The task is to identify which of 10 crystals of four elements has an effective electron mass of 0.67 mₑ within 0.03 mₑ. Candidates are calculated one after another with revTPSS, using VASP 6.6.1.

The band gap of each candidate, known from earlier calculations, is listed in the following table.

```
candidate,band gap (eV)
Li2SnTeO6 (R3),2.09
MgZn2Hg2S5 (Imm2),1.14
Al4SbAs2P (R3m),0.42
Na2CdSe2O6 (R-3m),3.88
LuAlGa2O6 (R3),3.37
LaYAl2O6 (I-42m),3.61
Ca2NbAlO6 (Fm-3m),2.87
ZrWMoO8 (Cm),2.87
AlGa2InO6 (R3),2.59
Ga3InAsP3 (Cm),1.05
```

Among crystals of four elements, earlier results indicate that the effective electron mass is mostly larger where the band gap is larger. This trend was used in selecting candidates.

The search is started with LuAlGa2O6, which gives 0.29 mₑ. A crystal with a larger band gap is required because the result lies below the target. Na2CdSe2O6, with a band gap of 3.88 eV, is calculated next and gives 0.67 mₑ. This crystal is thus the one sought, and no further candidates were calculated. In total, two runs were made.